Among 15 crystals of space group P321, one with a band gap of 5.77 eV is wanted. Results within 0.20 eV count as a match. The band gap comes from PBEsol calculations in GPAW, done for one candidate after another.

Earlier calculations give the mean nearest-neighbour distance for every candidate. We collect them in the following table.

| candidate | mean nearest-neighbour distance (Å) |
|---|---|
| SiGeO4 | 1.678 |
| NbAl10W | 2.759 |
| SiCO4 | 1.480 |
| TaNbN2 | 2.073 |
| TaNbC2 | 2.154 |
| Cs3Sb2Cl9 | 2.819 |
| SnSiO4 | 1.751 |
| TiSiO4 | 1.701 |
| HfGeO4 | 1.834 |
| InF3 | 2.068 |
| TiGeO4 | 1.779 |
| GeSnO4 | 1.828 |
| HfSiO4 | 1.758 |
| TaNbCN | 2.098 |
| W2Mo4Si3C3 | 2.279 |

The choice of candidate follows earlier results. For crystals of space group P321, the band gap mostly falls as the mean nearest-neighbour distance rises.

For the first run, I chose HfSiO4. Its calculated band gap is 4.57 eV.

This is too low. The next choice is SiCO4, which has a smaller mean nearest-neighbour distance of 1.480 Å. Its result is 5.74 eV.

The result lies within the tolerance. This crystal is the answer, found after two runs.